The following runs, performed with PBEsol in VASP, seek the biaxial strain in the (0001) plane that brings the density of MoN (NiAs type) to 9.30 g/cm³, with a tolerance of 0.03 g/cm³. Calculations are available only at the following settings: -2, -1, 0, +1 and +2 %.

The first run, at -1 %, gives 9.46 g/cm³. So far the result is too high. It is known that stretching a crystal usually lowers its density. The search therefore moves to +1 %, which yields 9.19 g/cm³. A linear estimate based on the last two results places the target near +0.2 %. The closest setting that can be used is 0 %, and it yields 9.32 g/cm³. The result is within the tolerance, so no further run is needed. In total, three runs were made.